Here we search for the strain along [001] under uniaxial stress that brings the band gap of SiGeN2O (Cm) to 3.601 eV within 0.010 eV, using PBEsol in VASP. The available settings are -2.4, -1.2, 0, +1.2 and +2.4 %, and no others can be used for a run.

We start at 0 % and obtain 3.554 eV. We are below the target and need a second point to find the direction. At +1.2 % the result is 3.481 eV. Drawing a straight line through the last two points, we expect the target at about -0.8 %. At -1.2 %, the nearest setting we can use, the result is 3.602 eV. This is close enough to 3.601 eV, so the search is complete after three runs.

All the runs above appear in the table below, in the order in which they were performed.

| strain (%) | band gap (eV) |
|---|---|
| 0 | 3.554 |
| 1.2 | 3.481 |
| -1.2 | 3.602 |